Goal: the number of layers at which the band gap of CdI2 (P-3m1) reaches 2.76 eV, within 0.01 eV. Calculations use revPBE+D3(BJ) in PySCF. Before these calculations, the geometries were relaxed with PBE+D3(BJ). The choice is limited to 1, 2, 3 and 4 layers. Runs at other settings are not possible.

First setting 3 layers. The value comes out as 2.56 eV. Below target. With one point the trend is unknown, so 2 layers is tried next. Result: 2.66 eV.

The last step went the right way but not far enough. The next run is at 1 layer. It gives 2.76 eV. The target was 2.76 eV. This result is within the tolerance. No further runs are needed.